The volume per atom of MnSnO3 (R-3) as a function of pressure

The task is to find the pressure at which MnSnO3 (R-3) has a volume per atom of 12.20 Å³, to within 0.05 Å³. The calculations use SevenNet-0 in SevenNet. The choice of settings is limited to 0, 3, 6, 9 and 12 GPa.

At 0 GPa, the first calculation yields 12.61 Å³. The value so far is too high. Since pressure lowers the volume per atom, the next run uses 3 GPa. It gives 12.33 Å³.

The direction was right, the step too short. Going further to 9 GPa gives 11.85 Å³. A straight line through the last two runs reaches the target at about 4.6 GPa. The nearest available setting is 6 GPa, which gives 12.08 Å³. The settings 3 GPa and 6 GPa are neighbours, and the target of 12.20 Å³ lies between their results. Neither result is within the tolerance. The closest is 6 GPa, with 12.08 Å³. A straight line between the two results reaches the target at about 4.6 GPa.